Our search covers 12 sulfur-doped crystals. The target is a substitution energy of 0.792 eV with a tolerance of 0.100 eV. Each step is one calculation with PBE in the unnamed code.

Earlier calculations provide a useful starting point. The table lists the distance to the site's neighbours of every candidate.

```json
[
  {"candidate": "YSc2InN4", "crystal structure": "I-4m2", "defect": "S-doped, cell of 32 atoms", "mean distance to neighbours (Å)": 2.52},
  {"candidate": "GeSb2Te4", "crystal structure": "R3m", "defect": "S-doped, cell of 28 atoms", "mean distance to neighbours (Å)": 2.70},
  {"candidate": "WMoN2", "crystal structure": "P6_3/mmc", "defect": "S-doped, cell of 32 atoms", "mean distance to neighbours (Å)": 2.33},
  {"candidate": "ScInN2", "crystal structure": "P4/mmm", "defect": "S-doped, cell of 32 atoms", "mean distance to neighbours (Å)": 2.51},
  {"candidate": "AlN", "crystal structure": "zinc blende", "defect": "S-doped, cell of 54 atoms", "mean distance to neighbours (Å)": 2.22},
  {"candidate": "MgZn2O3", "crystal structure": "Pmm2", "defect": "S-doped, cell of 48 atoms", "mean distance to neighbours (Å)": 2.31},
  {"candidate": "Ti3NbAl2C2", "crystal structure": "P3m1", "defect": "S-doped, cell of 32 atoms", "mean distance to neighbours (Å)": 2.30},
  {"candidate": "Nb4AsP3", "crystal structure": "Cc", "defect": "S-doped, cell of 32 atoms", "mean distance to neighbours (Å)": 2.56},
  {"candidate": "Cu3SbSe4", "crystal structure": "I-42m", "defect": "S-doped, cell of 32 atoms", "mean distance to neighbours (Å)": 2.35},
  {"candidate": "GaIn5N6", "crystal structure": "Pmm2", "defect": "S-doped, cell of 24 atoms", "mean distance to neighbours (Å)": 2.51},
  {"candidate": "TiZn3AgP4", "crystal structure": "P-43m", "defect": "S-doped, cell of 36 atoms", "mean distance to neighbours (Å)": 2.55},
  {"candidate": "Hf2TiNb3N6", "crystal structure": "P3m1", "defect": "S-doped, cell of 48 atoms", "mean distance to neighbours (Å)": 2.38}
]
```

We can make use of earlier results for sulfur-doped crystals. In those, the distance to the site's neighbours and the substitution energy mostly move in opposite directions, so a larger distance to the site's neighbours points to a lower substitution energy.

Our first calculation is for S-doped WMoN2. The substitution energy is 2.011 eV. We are above the target, so the next crystal should have a larger distance to the site's neighbours. S-doped ScInN2 fits, with 2.51 Å, and gives 0.696 eV. We are now within the tolerance, so this is the crystal the search was meant to find.